Runs with PBE in VASP determine at which pressure the lattice parameter c of W2MoO9 (Cmmm) comes to 3.772 Å, within 0.003 Å. No settings other than 0, 2.5, 5, 7.5 and 10 GPa are available for runs.

The first run, at 0 GPa, gives 3.829 Å. So far the result is too high, and because pressure usually shortens the lattice parameters, the search moves to 5 GPa: 3.800 Å. A linear estimate through the last two results gives about 9.8 GPa. Nearest available is 10 GPa: 3.774 Å. This is within the tolerance. The search is complete after three runs.